Question: which strain along [001] under uniaxial stress gives GaInCu2O4 (C2/m) a density of 6.400 g/cm³, to within 0.006 g/cm³? Runs with VASP at the PBEsol level settle it. We can run at -2, -1, 0, +1 and +2 % and at no other setting.

First result: 6.336 g/cm³, at 0 %. −1 % is run next, because the value is too low and stretching a crystal usually lowers its density. It gives 6.367 g/cm³.

A linear estimate from the last two runs puts the target at about −2.1 %, so we run the closest setting, −2 %, and get 6.397 g/cm³. That is within tolerance, so no further run is needed. The search took three runs.